Among 8 crystals that contain lithium, a crystal with an elastic constant C12 of 77 GPa (tolerance 2 GPa) is sought. Candidates are calculated one after the other with r2SCAN using the unnamed plane-wave code. Earlier calculations have given the volume per atom for every candidate. These values are collected below.

```
candidate,volume per atom (Å³)
LiIn2BiS2 (I-4m2),27.3
LiZn2Rh (Heusler),13.2
Li5TiAs2N (P4/mmm),13.7
Li3TlTe3 (Pm-3m),30.9
LiAlCo4Se8 (F-43m),18.7
Li2CdSiS4 (I-4),20.8
LiCu2 (P6/mmm),12.3
CaLi (CsCl type),32.1
```

Among crystals that contain lithium, those with a larger volume per atom have mostly been found to have a lower elastic constant C12. The choice is guided accordingly.

For LiIn2BiS2, the first candidate, an elastic constant C12 of 25 GPa is calculated. As the value lies below the target, Li5TiAs2N is selected, having a smaller volume per atom of 13.7 Å³. It gives 39 GPa. The value falls short of the target. Next, LiCu2 is chosen for its smaller volume per atom (12.3 Å³), and 76 GPa is obtained. The target, 77 GPa, is met by this crystal, which is therefore the one sought.